Using UPET 0.3.1 with PET-OMat-S, we search for the pressure that gives HgSe (rock salt) a lattice parameter a of 5.6627 Å, accepting any result within 0.0070 Å of this value. Only the settings 0, 1.5, 3, 4.5 and 6 GPa are admissible in the runs, which means that the search proceeds over these values alone.

We begin at 0 GPa, where the calculation yields 5.8103 Å. As the current result is too high and pressure usually shortens the lattice parameters, the search continues on the side this indicates, with 1.5 GPa. That run gives 5.7575 Å. A straight line through the last two runs reaches the target at about 4.2 GPa. The nearest available setting is 4.5 GPa, and there the calculation gives 5.6770 Å. Since the previous step was in the right direction but too short, we proceed to 6 GPa, where the result is 5.6398 Å. Since 4.5 GPa and 6 GPa are adjacent settings whose results bracket the target of 5.6627 Å, and neither result falls within the tolerance, the search closes without success. The best available choice is 4.5 GPa, at 5.6770 Å, and the straight line joining the two results meets the target at about 5.1 GPa.